At which biaxial strain in the (001) plane does the density of ZrV2 (cubic Laves) reach 6.686 g/cm³, within 0.007 g/cm³? Calculations with AM05 in SIESTA answer this. The available runs use -2.4, -1.2, 0, +1.2 and +2.4 %, and nothing lies in between.

A first run at -2.4 % returns 6.711 g/cm³.

So far the value is too high. We know that stretching a crystal usually lowers its density. This points to -1.2 % as the next setting, and it yields 6.684 g/cm³. This meets the target of 6.686 g/cm³ within the tolerance, after two runs in total.